Which strain along [110] under uniaxial stress gives Zn2Au (I4/mmm) a Fermi velocity of 12.725 ×10⁵ m/s, within 0.010 ×10⁵ m/s? Runs with LAK in VASP settle this. Before these calculations, the structures were relaxed with PBEsol. We may carry out runs at 0, +0.75, +1.5 and +2.25 % and at no intermediate or additional settings.

The first run, at 0 %, gives 12.502 ×10⁵ m/s. Since the first run was already at an end of the range and came out too low, all remaining settings lie on one side. +0.75 % is next and gives 12.603 ×10⁵ m/s. A linear estimate from the last two runs puts the target near +1.66 %. We take the closest setting, +1.5 %, and obtain 12.679 ×10⁵ m/s. A straight line through the last two runs reaches the target at about +1.95 %. The nearest available setting is +2.25 %, which gives 12.718 ×10⁵ m/s. The result agrees with the target of 12.725 ×10⁵ m/s within the tolerance, so no further runs are needed.